Target surface energy of NbAl6W (C2/m): scan over thickness of a film with (010) faces

The aim was to find the thickness of a film with (010) faces at which the surface energy of NbAl6W (C2/m) reached 1.93 J/m², within 0.01 J/m². This was answered with r2SCAN calculations in VASP 6.6.1. Only the settings 3.9, 5.8, 7.7 and 9.7 Å were available for the runs.

The search began at 3.9 Å, which gave 2.06 J/m². With the first run already at the end of the available settings and its result too high, only one side was left to search. The run at 5.8 Å followed and gave 2.00 J/m². The last step had gone the right way but not far enough, so the next run was made further on, at 7.7 Å. It gave 1.94 J/m². At 7.7 Å, with 1.94 J/m², the target was met after three runs.